We are looking for a crystal among 8 crystals of space group R3m that contain sulfur with a maximum zone-centre phonon frequency without LO shift of 453.8 cm⁻¹, give or take 4.0 cm⁻¹. Each candidate is calculated in turn with Stillinger-Weber in LAMMPS 22 Jul 2025. We start from the bulk modulus of the candidates, which earlier calculations have already provided.

| candidate | bulk modulus (GPa) |
|---|---|
| Cd2Hg5S7 | 66.3 |
| Zn2SeS | 83.7 |
| Zn2Cd3Se2S3 | 66.6 |
| Zn4HgS5 | 80.0 |
| Zn3CdSeS3 | 82.2 |
| Hg7Se2S5 | 63.2 |
| Zn3Cd2TeS4 | 88.1 |
| Zn7Se2S5 | 83.3 |

The choice is guided by a trend seen in earlier results for crystals of space group R3m that contain sulfur: the ones with a higher bulk modulus mostly have a higher maximum zone-centre phonon frequency without LO shift.

The first candidate is Zn7Se2S5, and its maximum zone-centre phonon frequency without LO shift comes out as 465.8 cm⁻¹. That is too high, so we pick a crystal with a lower bulk modulus next: Zn4HgS5, whose bulk modulus is 80.0 GPa. It gives 463.1 cm⁻¹. A linear estimate from the last two results points to a bulk modulus of roughly 68.6 GPa. The closest remaining candidate is Zn2Cd3Se2S3, at 66.6 GPa, which gives 425.4 cm⁻¹. The search ends here. From the numbers so far and the rule guiding the search, the crystal we want needs a bulk modulus somewhere between 66.6 GPa and 80.0 GPa. None of the candidates still untested falls in that range, so we are stopping. The best we saw was Zn4HgS5, with 463.1 cm⁻¹.